We look for the pressure that gives NaSr2OsS6 (Fm-3m) a volume per atom of 20.19 Å³, to within 0.09 Å³, using PBEsol in Quantum ESPRESSO. The setup allows runs at 0, 1.5, 3 and 6 GPa and at no other settings.

Starting point 0 GPa. Result: 22.02 Å³. The value so far is too high. Since pressure lowers the volume per atom, the next run moves to 3 GPa, which gives 20.98 Å³. We fit a straight line to the last two runs, which hits the target near 5.3 GPa. The run at 6 GPa, closest to that, gives 20.17 Å³. The result falls within the tolerance, and the search ends.